Here we search 11 crystals that contain oxygen for one whose density comes to 3.813 g/cm³ within 0.200 g/cm³. Calculations with SevenNet-0 in SevenNet 0.13.0 are run for one candidate at a time. Here are the candidates with their mean atomic mass, which is known in advance.

<table>
<tr><th>candidate</th><th>structure</th><th>mean atomic mass (u)</th></tr>
<tr><td>TiO2</td><td>Pa-3</td><td>26.6</td></tr>
<tr><td>SnSO5</td><td>Pnma</td><td>33.0</td></tr>
<tr><td>Hf3GeO8</td><td>Pmmm</td><td>61.3</td></tr>
<tr><td>ZrHfSn2O8</td><td>P222</td><td>52.9</td></tr>
<tr><td>LuYGa2O6</td><td>P4/mmm</td><td>49.9</td></tr>
<tr><td>LaAg2SbSe2O2</td><td>P4mm</td><td>83.3</td></tr>
<tr><td>Si3SnO8</td><td>Fmm2</td><td>27.6</td></tr>
<tr><td>Sc2TaNbO8</td><td>Pmma</td><td>41.0</td></tr>
<tr><td>SrZrTi2O6</td><td>P4/mmm</td><td>37.1</td></tr>
<tr><td>HfSiSn2O8</td><td>Cmm2</td><td>47.7</td></tr>
<tr><td>Sr2MnO4</td><td>I4/mmm</td><td>42.0</td></tr>
</table>

For crystals that contain oxygen, earlier results show that the mean atomic mass and the density mostly rise together, so that a higher mean atomic mass goes with a higher density. We used this trend to pick the next candidate.

First we calculate SrZrTi2O6, which gives 5.182 g/cm³. Since we are above the target, we look for a lower mean atomic mass. For Si3SnO8 it is 27.6 u, and the result is 2.255 g/cm³. Drawing a straight line through the last two results, we expect the target near a mean atomic mass of 32.7 u. The closest remaining candidate is SnSO5 (33.0 u), which yields 3.523 g/cm³. After three runs, the search ends without a match. The results so far and the rule that guided the search indicate that the crystal we want should have a mean atomic mass between 33.0 u and 37.1 u. None of the candidates left untried falls in that range, however. The closest result came from SnSO5, at 3.523 g/cm³.